Searching point defects in crystals that contain copper for a wanted change in volume per atom

Among 13 point defects in crystals that contain copper, which one reaches a change in volume per atom of 1.4 %, to within 0.1 %? Candidates are calculated one by one with PET-MAD-S 1.6+D3(BJ) in UPET 0.3.1.

Below, the candidates are listed with their distance to the site's neighbours, taken from earlier calculations.

```
candidate     crystal structure                      defect  mean distance to neighbours (Å)
CuInS2                    I-42d  Cl-doped, cell of 32 atoms                            2.752
Cu2ZnSnS4                   I-4                      20% Si                            2.159
GaCuSe2                   I-42d  Cd-doped, cell of 40 atoms                            2.612
ZnCu2GeSe2S2             Pmn2_1                       25% I                            2.759
InCuGeS4                    I-4  Pb-doped, cell of 35 atoms                            2.751
CuAuO                      Cmme  Hg-doped, cell of 24 atoms                            2.452
GaInCu2Se4                  I-4  Cd-doped, cell of 32 atoms                            2.601
CdCu2GeS4                Pmn2_1  Ga-doped, cell of 32 atoms                            2.332
Cu2HgGeS4                 I-42m  Ga-doped, cell of 32 atoms                            2.353
Cu3PSe4                   I-42m  As-doped, cell of 32 atoms                            2.416
CdCu2SnSe4                I-42m  As-doped, cell of 32 atoms                            2.450
LiCu3I4                   P-43m  Te-doped, cell of 32 atoms                            2.517
InCuTe2                   I-42d  Ag-doped, cell of 32 atoms                            2.745
```

Earlier results for point defects in crystals that contain copper show that those with a larger distance to the site's neighbours mostly have a larger change in volume per atom. This guides the choice of the next candidate.

1. The first candidate is Pb-doped InCuGeS4, and its change in volume per atom comes out as 2.0 %.
2. That is too high, so the next candidate should have a smaller distance to the site's neighbours: Ag-doped InCuTe2, with 2.745 Å. It gives 1.5 %.

With this, the crystal that meets the target of 1.4 % is found, and the search ends.